Goal: find the share of In replaced by Al that brings the formation energy of In4As3P (Pm) to -0.242 eV/atom within 0.010 eV/atom, using PBEsol calculations in the unnamed code. Only the following settings can be run: 0, 25, 50, 75 and 100 %.

My first setting was 100 %, which gives -0.462 eV/atom.
I began at one end of the available settings. The value was too low, so the only settings left to try were on one side, and I continued with 50 %. It gave -0.315 eV/atom.
From the last two runs, a linear estimate points to about 25 %, so I chose 25 % as the nearest available setting. It gives -0.244 eV/atom.
This is close enough to the target of -0.242 eV/atom, and the search ends after three runs.